### Strain along [1-100] under uniaxial stress required for a target mean nearest-neighbour distance in Ge2BiSbS5 (R3m)

Sought: the strain along [1-100] under uniaxial stress that gives Ge2BiSbS5 (R3m) a mean nearest-neighbour distance of 2.636 Å ± 0.001 Å. Method: rev-vdW-DF2. Program: VASP 6.6.1. Calculations are available only at 0, +1.5, +3 and +4.5 %.

The search begins at +4.5 % with a result of 2.628 Å. The value from the first run, taken at the outermost setting, was too low. This left one side of the range open, and +1.5 % was tried next, with the result 2.640 Å. By a linear estimate from the two latest runs, the target lies at about +2.5 %. The run is made at +3 %, the nearest possible setting, and gives 2.636 Å. The deviation from the target 2.636 Å is within the tolerance, so the search stops here.